Selecting from crystals with the half-Heusler structure by bulk modulus

Among 14 crystals with the half-Heusler structure, we look for one with a bulk modulus of 158.1 GPa, within 5.0 GPa. The bulk modulus is calculated with PET-MAD-S 1.6 using UPET, for one candidate after another. For each candidate, the mean nearest-neighbour distance is known from earlier calculations:

| candidate | mean nearest-neighbour distance (Å) |
|---|---|
| LiAlSn | 2.780 |
| MgAuSb | 2.807 |
| HfPtGe | 2.651 |
| ScAuSn | 2.798 |
| YInPd | 2.880 |
| TaIrGe | 2.596 |
| AlCuRu | 2.436 |
| SnNF | 2.255 |
| HfNF | 2.224 |
| InIrAs | 2.674 |
| InAgAu | 2.791 |
| ScAuGe | 2.704 |
| HfPdSn | 2.735 |
| InIrBi | 2.824 |

Among crystals with the half-Heusler structure, earlier results show a general pattern: where the mean nearest-neighbour distance is larger, the bulk modulus is mostly lower. This helps guide the search.

We begin with HfNF. Its bulk modulus comes out as 228.4 GPa. This is above the target. A larger mean nearest-neighbour distance should help. AlCuRu has a mean nearest-neighbour distance of 2.436 Å, and its result is 153.1 GPa. Since the result lies within the tolerance of the target, this is the crystal we were searching for.